Using PBEsol in SIESTA, we calculate the formation energy of 9 crystals that contain gallium one by one until a value of -0.3944 eV/atom, within 0.0700 eV/atom, is found.

The candidates and their known mean atomic mass are as follows.

| candidate | structure | mean atomic mass (u) |
|---|---|---|
| LaGaAu | P6_3/mmc | 135.2 |
| Al3GaO6 | R3 | 24.7 |
| Sc3GaN4 | Pm-3m | 32.6 |
| AlGa3As3P | Pm | 61.5 |
| NaGaSe2 | I4/mcm | 62.7 |
| Ga2CS | P3m1 | 45.9 |
| Ga3As2P | Imm2 | 65.0 |
| YGa3N4 | P-43m | 44.3 |
| GaSb3As4 | R3m | 91.8 |

For crystals that contain gallium, earlier results indicate that the formation energy is mostly higher where the mean atomic mass is higher. This trend guides the search. The calculation begins with Sc3GaN4 and yields -1.7899 eV/atom. The value is too low. We therefore turn to GaSb3As4, whose mean atomic mass is higher at 91.8 u, and obtain 0.1130 eV/atom. Linear estimation from the last two results points to a mean atomic mass of about 76.0 u. We take Ga3As2P, whose mean atomic mass of 65.0 u is the closest available, and obtain -0.3467 eV/atom. Ga3As2P meets the target with -0.3467 eV/atom, after three runs.